This search covered 12 crystals that contain carbon and sought an effective electron mass of 0.62 mₑ, within 0.02 mₑ. Each candidate was calculated individually with MS2 using GPAW.

The minimum direct gap of each candidate, known from earlier calculations, is listed below.

| candidate | structure | minimum direct gap (eV) |
|---|---|---|
| Al4SeC2S | I-4 | 1.77 |
| TiC | zinc blende | 0.61 |
| KSrCO3F | P-6m2 | 4.56 |
| Al4SeCN2 | I-42m | 0.71 |
| HfC | zinc blende | 0.37 |
| LiGaC | P6_3/mmc | 1.68 |
| RbSrCO3F | P-6m2 | 4.64 |
| NaSrCO3F | P-6m2 | 3.88 |
| NaCNO | R3m | 4.99 |
| Ga4SeC2S | I-4 | 1.67 |
| GeC | P6_3mc | 3.51 |
| SnC | P6_3mc | 0.85 |

Among crystals that contain carbon, a larger minimum direct gap had mostly gone with a larger effective electron mass in earlier results, and this was used to select the next candidate.

1. The calculation for HfC, the first candidate, yielded 0.45 mₑ.
2. This result was too low, so a crystal with a larger minimum direct gap was taken next: LiGaC, with 1.68 eV, gave 0.26 mₑ.
3. The result for LiGaC moved away from the target, contrary to the rule of thumb, so the minimum direct gap did not determine the outcome alone. The search continued. Since the value fell short of the target, the next candidate was chosen with a larger minimum direct gap. The calculation for RbSrCO3F (4.64 eV) yielded 0.57 mₑ.
4. The result fell short of the target, so a candidate with a larger minimum direct gap was calculated next. For NaCNO, with 4.99 eV, the result was 0.64 mₑ.

This value fell within the tolerance, so the crystal was accepted and the search was concluded.